Target: a maximum gap near the Fermi level of 2.164 eV, within 0.100 eV. Candidates: 16 point defects in crystals that contain germanium. Method: PBEsol in Quantum ESPRESSO 7.5, one candidate at a time.

Earlier calculations provide the distance to the site's neighbours for all candidates, as listed here.

| candidate | crystal structure | defect | mean distance to neighbours (Å) |
|---|---|---|---|
| HfGe3O8 | Cmmm | 12.5% N | 1.9657 |
| ZrGeO4 | I4_1/a | 10% Si | 1.6713 |
| Li2TiGeO5 | P4/nmm | Bi-doped, cell of 36 atoms | 2.1287 |
| Ge3N4 | I-43d | S-doped, cell of 28 atoms | 2.2459 |
| Ge2SiN4 | I-42d | In-doped, cell of 28 atoms | 2.0731 |
| BaGeP2O8 | C2/m | F-doped, cell of 36 atoms | 1.6293 |
| Si3Ge | Cmcm | 4.17% P | 2.3689 |
| Si2GeN4 | I-42d | B-doped, cell of 28 atoms | 1.5962 |
| SiGeO4 | Pmmm | Ga-doped, cell of 36 atoms | 1.9168 |
| GeO2 | P4_12_12 | Al-doped, cell of 24 atoms | 1.7509 |
| MgZnGe2O6 | R3 | In-doped, cell of 40 atoms | 2.0984 |
| TiGeO4 | Cmmm | 25% In | 2.1070 |
| GeC3O8 | C2 | 12.5% N | 1.4572 |
| Si2GeO6 | C2 | 12.5% B | 1.4683 |
| In2Ge2O7 | C2/m | Cl-doped, cell of 33 atoms | 2.2207 |
| HfTi2GeO8 | P3 | 12.5% N | 1.9497 |

In earlier results for point defects in crystals that contain germanium, the distance to the site's neighbours and the maximum gap near the Fermi level mostly move in opposite directions. A larger distance to the site's neighbours points to a smaller maximum gap near the Fermi level. This guides the search.

1. Candidate 1 is F-doped BaGeP2O8, with a result of 3.696 eV.
2. The result is above the target. Next is In-doped Ge2SiN4, whose distance to the site's neighbours is larger, at 2.0731 Å. It gives 2.099 eV.

This is the one that was looked for. The search stops after two runs.